This section finds the biaxial strain in the (0001) plane that gives TiO2 (P3_221) a band gap of 3.30 eV, within 0.01 eV. All runs used PBEsol as implemented in Quantum ESPRESSO. Structural relaxation had been done with PBE before these calculations. Only 0, +0.8, +1.6 and +2.4 % are available as settings for the runs.

A first calculation at 0 % yields 3.34 eV.

Since the first run used an extreme setting and came out too high, the search could only continue in one direction. +1.6 % was next and gave 3.30 eV. The search stops here, since the result matches 3.30 eV within the tolerance.